I search for the biaxial strain in the (001) plane that gives AlGaCu2O4 (Pnnm) a volume per atom of 9.886 Å³, within 0.030 Å³. The runs use PBEsol in VASP 6.6.1. I can run the calculations at -4.5, -3, -1.5 and 0 % and at no other settings.

The first run, at 0 %, gives 10.437 Å³. The value so far is too high. Since stretching a crystal usually gives it more volume, I move to -1.5 %, which gives 10.239 Å³. The linear estimate from the last two runs puts the target at about -4.2 %. At -4.5 %, the closest setting I can use, the value is 9.887 Å³. This lies within the tolerance, so I stop the search.